Selecting from sheets that contain oxygen by effective hole mass

Which of 12 sheets that contain oxygen has an effective hole mass of 2.25 mₑ, within 0.09 mₑ? The effective hole mass is calculated for one candidate at a time with PBEsol in VASP 6.6.1. The table below lists the minimum direct gap of each candidate, taken from earlier calculations.

```json
[
  {"candidate": "Ta2BiSbS4O4", "minimum direct gap (eV)": 2.1},
  {"candidate": "Ta2BiPS4O4", "minimum direct gap (eV)": 2.4},
  {"candidate": "WMoO4", "minimum direct gap (eV)": 1.8},
  {"candidate": "Ta2BiAsS4O4", "minimum direct gap (eV)": 2.2},
  {"candidate": "HfO2", "minimum direct gap (eV)": 5.2},
  {"candidate": "WO2", "minimum direct gap (eV)": 1.9},
  {"candidate": "W3MoO8", "minimum direct gap (eV)": 1.9},
  {"candidate": "YTa2BiS4O4", "minimum direct gap (eV)": 1.7},
  {"candidate": "MgSn3O4", "minimum direct gap (eV)": 2.7},
  {"candidate": "Mg3CdO4", "minimum direct gap (eV)": 2.5},
  {"candidate": "InBCO", "minimum direct gap (eV)": 0.7},
  {"candidate": "PbTiO3", "minimum direct gap (eV)": 3.1}
]
```

In earlier results for sheets that contain oxygen, those with a larger minimum direct gap were mostly the ones with a larger effective hole mass. This is used to pick the next candidate.

A first calculation, for WO2, yields an effective hole mass of 0.77 mₑ. With the value below the target, MgSn3O4 is tried next for its larger minimum direct gap of 2.7 eV. The result is 8.55 mₑ. Linear estimate from the last two results: a minimum direct gap of about 2.1 eV. Nearest among those left is Ta2BiSbS4O4 with 2.1 eV. Its result is 0.35 mₑ. A straight line through the last two results puts the target at a minimum direct gap of about 2.2 eV. Of the candidates left, Ta2BiAsS4O4 comes nearest (2.2 eV), and it gives 0.34 mₑ. For Ta2BiAsS4O4, the value moved the wrong way despite the minimum direct gap, which shows that the minimum direct gap does not decide everything. The search continues from here. Since the result is too low, the next candidate has a larger minimum direct gap. Mg3CdO4, with 2.5 eV, gives 2.19 mₑ. The target of 2.25 mₑ is met within the tolerance by this crystal, and no further candidates are needed.